### Search for the pressure that gives ZrHf2O6 (P-3m1) a target minimum direct gap

At which pressure does ZrHf2O6 (P-3m1) have a minimum direct gap of 4.267 eV? A deviation of up to 0.007 eV is accepted. The search uses r2SCAN calculations run in VASP. Before these calculations, all structures were relaxed with PBEsol. No runs can be made at settings other than 0, 2.5, 5 and 10 GPa.

At 2.5 GPa, the first run gives 4.285 eV. This is above the target. A second point is needed to see the trend. It is taken at 0 GPa and gives 4.252 eV. Between 0 GPa and 2.5 GPa there is no further setting. Their results enclose the target of 4.267 eV. Each result is outside the tolerance. The nearest is 0 GPa. It gives 4.252 eV. The target would be reached at about 1.1 GPa on a straight line.